**Finding the share of As replaced by Sb that gives BaPd2As2 (P4/mmm) the wanted distance to the site's neighbours**

For BaPd2As2 (P4/mmm), we search for the share of As replaced by Sb that gives a distance to the site's neighbours of 2.6935 Å within 0.0040 Å, calculating each setting with PET-MAD-S 1.6 in UPET. Keep in mind that calculations are available only at 0, 8.33, 12.5 and 25 %, so the answer has to be one of these settings.

Starting at 25 %, we find 2.7803 Å. Result of the first run, at an extreme setting: too high. Settings on one side are therefore excluded, and 8.33 % is run next. It gives 2.7711 Å. We moved in the right direction but fell short, so the next run is at 0 %, further on. It gives 2.6909 Å. That is close enough to the target of 2.6935 Å, and the search ends after three runs.